Which of 11 crystals of space group R3m has a minimum optical phonon frequency of 30.2 cm⁻¹, to within 2.0 cm⁻¹? I answer it with SevenNet-0 in SevenNet 0.13.0, one candidate after another. The table below lists the bulk modulus of each candidate from earlier calculations.

```json
[
  {"candidate": "TaNbSiC", "bulk modulus (GPa)": 203},
  {"candidate": "MgMnS2", "bulk modulus (GPa)": 53},
  {"candidate": "Ga7Sb2P5", "bulk modulus (GPa)": 61},
  {"candidate": "Hf2Ti2VN5", "bulk modulus (GPa)": 257},
  {"candidate": "SrZrNi2Sb2", "bulk modulus (GPa)": 64},
  {"candidate": "AlGa2In2As5", "bulk modulus (GPa)": 51},
  {"candidate": "AlAuTeSe", "bulk modulus (GPa)": 45},
  {"candidate": "MgZn3Se4", "bulk modulus (GPa)": 54},
  {"candidate": "HfTi2Nb2N5", "bulk modulus (GPa)": 271},
  {"candidate": "GaIn6As7", "bulk modulus (GPa)": 42},
  {"candidate": "GaAlSb2", "bulk modulus (GPa)": 45}
]
```

Among crystals of space group R3m, a higher bulk modulus mostly goes with a higher minimum optical phonon frequency, according to earlier results. That guides which candidate I try.

1. I start with MgMnS2, which gives 80.7 cm⁻¹.
2. That is too high, so I take a crystal with a lower bulk modulus next: GaIn6As7, whose bulk modulus is 42 GPa. It gives 21.7 cm⁻¹.
3. The result falls short, so a crystal with a higher bulk modulus comes next. For AlGa2In2As5 (51 GPa) I get 30.7 cm⁻¹.

It falls within the tolerance, so this crystal is the one, found after three runs.